A crystal with a band gap of 3.408 eV, within a tolerance of 0.200 eV, is sought among 11 crystals of four elements. Calculations are performed one crystal at a time, with WC in Quantum ESPRESSO.

Values of formation energy from earlier calculations are given for all candidates in the following table.

| candidate | structure | formation energy (eV/atom) |
|---|---|---|
| Ta2V2CN | P3m1 | −0.76 |
| LaYAl2O6 | R32 | −3.39 |
| Cs2KAgF6 | Fm-3m | −2.13 |
| InTlAg2I4 | I422 | −0.49 |
| LiMgAuSn | F-43m | −0.45 |
| NaAgIBr | R3m | −0.92 |
| MgZnSeS | P3m1 | −0.97 |
| GaInAsP | Pmm2 | −0.25 |
| RbLaHf2O6 | P4/mmm | −3.30 |
| LaRu2BiO6 | R32 | −1.58 |
| Na4WMoO8 | F-43m | −2.11 |

For crystals of four elements, earlier results indicate that the band gap is mostly smaller where the formation energy is higher. The candidates are chosen on this basis. LiMgAuSn was calculated first and yielded 0.000 eV. As the last result is too low, Cs2KAgF6, with a lower formation energy (−2.13 eV/atom), was calculated next and gave 0.000 eV. Being below the target, the result points to a lower formation energy. For LaYAl2O6 (formation energy −3.39 eV/atom), the calculation gave 4.547 eV. A straight line through the last two results put the target at a formation energy of about −3.07 eV/atom. Of the remaining candidates, RbLaHf2O6 came nearest (−3.30 eV/atom) and gave 3.383 eV. This is within the tolerance of the target, so this crystal is the one sought, and the search was ended after four runs.